**Selecting crystals that contain zinc by Young's modulus**

Which of 12 crystals that contain zinc has a Young's modulus of 100.6 GPa, within 2.0 GPa? The Young's modulus is calculated with PET-MAD-S 1.6 in UPET, one candidate at a time.

Earlier calculations give the mean nearest-neighbour distance of each candidate, listed below.

```
candidate,structure,mean nearest-neighbour distance (Å)
ZnPtSn2,P-3m1,2.6675
Zn2HgTe2S,P3m1,2.5762
ZnHgSe2,P3m1,2.5314
Zn2Pb2As3P,R3m,2.5238
ZnGeSbP,Pmm2,2.4401
Zn4CdS5,R3m,2.3472
Zn6Te4SeS,C2,2.4967
ZnS2,Pa-3,2.2220
ScZn4,I4/mmm,2.4843
Zn2Sn2AsP3,C2,2.4265
Mg2Zn4Se3S3,P3m1,2.4076
ZnHgSe2,P6_3mc,2.5142
```

Among crystals that contain zinc, a larger mean nearest-neighbour distance has mostly gone with a lower Young's modulus in earlier results, and the search uses this as a guide. Candidate 1, Mg2Zn4Se3S3, yields 67.5 GPa. Below target, so the search moves to ZnS2, with a smaller mean nearest-neighbour distance (2.2220 Å), and obtains 101.4 GPa. With this result the crystal in question is found, after two runs.